Sought is the biaxial strain in the (11-20) plane at which Cd2SeS (P3m1) has a minimum direct gap of 0.584 eV (within 0.010 eV). Calculations with PBEsol in VASP 6.6.1 are used for this. The runs are restricted to 0, +0.75, +1.5 and +2.25 %.

The first run is made at 0 %, and 0.648 eV is obtained.

Too high a value was returned by the first run, made at an extreme setting. This left settings on a single side, of which +0.75 % was taken next. It gave 0.581 eV.

The target of 0.584 eV is reached within the tolerance. No further settings were tried.